Can one of 14 crystals that contain aluminium reach a shear modulus of 33.8 GPa? A match within 4.0 GPa counts. We test candidates one after another with PET-OMat-S, run in UPET. Earlier calculations give the formation energy of each candidate. The table lists them.

| candidate | formation energy (eV/atom) |
|---|---|
| Al5Co4Au (Cm) | −0.34 |
| Al4CuIr5 (P4/mmm) | −0.74 |
| V3Al2Mo3 (Pmm2) | −0.14 |
| HfTaAlN3 (P3m1) | −1.25 |
| Ti4Al4NiCu3 (Pm) | −0.35 |
| AlIn5Sb6 (Cm) | −0.11 |
| LaY3Al8 (C2/m) | −0.53 |
| Al3CoPtRh (P4mm) | −0.86 |
| AlCo5Ag6 (P3m1) | 0.25 |
| ScAl2GaN4 (P4/mmm) | −1.03 |
| Al2Ni5Pt (I4/mmm) | −0.49 |
| Al4Ga2Sb3As3 (Pm) | −0.25 |
| MnAl5Co2PtIr (Pm) | −0.67 |
| Al6CoNi3 (P3m1) | −0.57 |

Among crystals that contain aluminium, a higher formation energy mostly goes with a lower shear modulus, according to earlier results. The search uses this to pick the next candidate.

The search begins with Al5Co4Au. The calculation gives 58.1 GPa. Too high. AlIn5Sb6 has a higher formation energy, namely −0.11 eV/atom, so it comes next. It gives 17.7 GPa. A linear estimate points to a formation energy near −0.20 eV/atom. The nearest remaining candidate is Al4Ga2Sb3As3, with −0.25 eV/atom. Its result is 32.0 GPa. That matches the target of 33.8 GPa. The search ends here, after three runs.